Finding the pressure that gives Ca2ZnCl2O2 (I4/mmm) a chosen minimum optical phonon frequency

At which pressure does the minimum optical phonon frequency of Ca2ZnCl2O2 (I4/mmm) reach 122.38 cm⁻¹, to within 1.00 cm⁻¹? Calculations with PBEsol in VASP are used to find out. Calculations can be run only at the following settings: 0, 5, 10 and 15 GPa.

Starting at 0 GPa, we obtain 99.99 cm⁻¹. With the first run already at an end of the range and its value too low, there was just one direction left to go. Moving that way to 10 GPa gave 122.20 cm⁻¹. The value lies inside the tolerance, so the search finishes with two runs.